**Formation energy of Cd4Se3S (Pmm2) as a function of share of Se replaced by Te**

We look for the share of Se replaced by Te at which Cd4Se3S (Pmm2) has a formation energy of -0.4649 eV/atom, within 0.0080 eV/atom. The runs use PET-OMat-S+D3(BJ) in UPET 0.3.1. Runs can be carried out at 0, 33.3, 66.7 and 100 % and at no other setting.

The search begins at 33.3 %, where the value is -0.5214 eV/atom.

This is too low. One run does not show which way to go, so a second run is made at 66.7 %. It gives -0.4633 eV/atom.

This meets the target -0.4649 eV/atom within the tolerance. The search ends, having taken two runs.